The aim is to find, among 15 crystals of three elements, one with a mean nearest-neighbour distance of 2.49 Å to within 0.03 Å. I compute the mean nearest-neighbour distance for one candidate at a time using SevenNet-0 in SevenNet 0.13.0. For guidance, the table below gives the known mean atomic mass of each candidate.

| candidate | structure | mean atomic mass (u) |
|---|---|---|
| Hf2Ti3N5 | C2/m | 57 |
| Nb2CN | Imma | 53 |
| MgSnAs2 | I-42d | 73 |
| Ta2Co12P7 | P-6 | 61 |
| TiSnO4 | I-4m2 | 38 |
| Cr3Pt2W3 | R32 | 137 |
| MgZnO2 | Pmn2_1 | 30 |
| V4AlS8 | F-43m | 37 |
| AsP2N5 | Cm | 26 |
| Sr3CdO4 | Pm-3m | 55 |
| ZrTaN2 | P4/mmm | 75 |
| GaMo2C | P6_3/mmc | 68 |
| GaBP2 | P3m1 | 36 |
| Ba3Sn2O7 | I4/mmm | 63 |
| ZrSi2O6 | C222 | 27 |

Earlier results for crystals of three elements show that those with a higher mean atomic mass mostly have a larger mean nearest-neighbour distance. I use this trend to guide the choice of the next candidate.

The first candidate is GaMo2C, for which I obtain 2.29 Å.

Too low. A crystal with a higher mean atomic mass comes next, namely ZrTaN2 at 75 u, which gives 2.26 Å.

ZrTaN2 does not follow the rule of thumb, indicating that factors other than the mean atomic mass also count. Since the value is too low, the next candidate should have a higher mean atomic mass. I take Cr3Pt2W3 (137 u), which yields 2.50 Å.

The value agrees with 2.49 Å within the tolerance, so this crystal is the answer to the search.